## The pressure at which Ba2MgB6O12 (R-3) reaches the wanted band gap

To find the pressure at which Ba2MgB6O12 (R-3) has a band gap of 7.086 eV (within 0.020 eV), I did a series of HSE06@PBE runs with GPAW. For the geometries, I used structures that had been relaxed with PBE beforehand. Bear in mind that the only settings available for runs are 0, 1.5, 3 and 4.5 GPa.

The first run, at 0 GPa, gave 6.946 eV. The opening run took the setting at one limit of the range and fell short. Every remaining candidate therefore lay on one side, and 3 GPa came next, giving 7.210 eV. Drawing a straight line through the last two results gives about 1.6 GPa for the target. The closest setting I could use was 1.5 GPa, and there the result was 7.088 eV. That falls within the tolerance, so no further runs were needed.